The aim was to find the biaxial strain in the (001) plane at which HfO2 (I4_1/amd) attained a band gap of 4.497 eV within 0.020 eV. Calculations were performed with LDA in Elk. Structural relaxation had been performed beforehand with PBE. Only the settings -3, -2, -1 and 0 % were available for the calculations.

The search began at 0 %, which gave 4.242 eV. Since the opening run at an outermost setting fell short of the target, the search continued on the one remaining side, with −1 %, which yielded 4.364 eV. Drawing a straight line through the last two points gave an estimate of about −2.1 %. The nearest available setting was −2 %, which gave 4.500 eV. With this value within the tolerance, the search ended.